Which of 12 crystals that contain tin has a mean nearest-neighbour distance of 2.037 Å within 0.030 Å? Candidates are calculated one after the other with PET-OMat-S in UPET 0.3.1.

The table below gives the mean atomic mass for each candidate.

```
candidate           mean atomic mass (u)
SiSn (CsCl type)                    73.4
GeSnPb3 (Cm)                       162.6
AlFe6SnC2 (Fm-3m)                   50.5
SiGe2Sn3C2 (Cmm2)                   69.2
Ge5Sn3 (P3m1)                       89.9
MgSnTeC (R3m)                       70.7
Ge3Sn2Pb2C (R3m)                   110.2
ZnSnN2 (Pca2_1)                     53.0
Si5GeSn2 (P3m1)                     56.3
Cu2ZnSnS4 (P-42c)                   54.9
WSnO5 (Pm)                          54.6
Ti2AlSn (P6_3/mmc)                  60.4
```

For crystals that contain tin, earlier results indicate that a higher mean atomic mass mostly goes with a larger mean nearest-neighbour distance. The next candidate is chosen on this basis. Starting with SiGe2Sn3C2, the result is 2.185 Å. The result exceeds the target. The next candidate has a lower mean atomic mass: Cu2ZnSnS4 (54.9 u), which gives 2.338 Å. The result for Cu2ZnSnS4 does not follow the trend in mean atomic mass. The search is continued with this in mind. Since the value is above the target, AlFe6SnC2 is chosen next for its lower mean atomic mass of 50.5 u. It yields 2.047 Å. This meets the target of 2.037 Å, so the search ends with this crystal after three runs.